I wanted to find the biaxial strain in the (001) plane at which Ni2PdPt (C2/m) has a mean nearest-neighbour distance of 2.571 Å (tolerance 0.003 Å), so I ran VASP with PBEsol at several settings. Of all the settings, only -3, -2, -1 and 0 % are open to me for runs.

Starting at 0 %, I got a value of 2.583 Å.

The last result was too high, and since stretching a crystal usually moves its atoms apart, -1 % was the sensible next setting. That run gave 2.570 Å.

That falls within the tolerance, so I did not need further runs. It took two runs in all.

Interpolating between the runs, exactly 2.571 Å would be reached at about -0.92 %.